Calculations with r2SCAN, run in VASP, are used here to find the thickness of a film with (110) faces that brings the density of states near the Fermi level of TiRu (CsCl type) to 0.566 states/eV per atom within 0.004 states/eV per atom. Not every setting is open to calculation. Runs can be carried out at 6.5, 8.6, 10.8 and 12.9 Å only.

To begin with, a calculation at 10.8 Å yields 0.617 states/eV per atom. This lies above the target. A second run at 6.5 Å is needed to find the direction, and it gives 0.658 states/eV per atom. That move led away from the target. Turning around, a run at 12.9 Å yields 0.569 states/eV per atom. That meets the target within the tolerance, so no further runs are needed.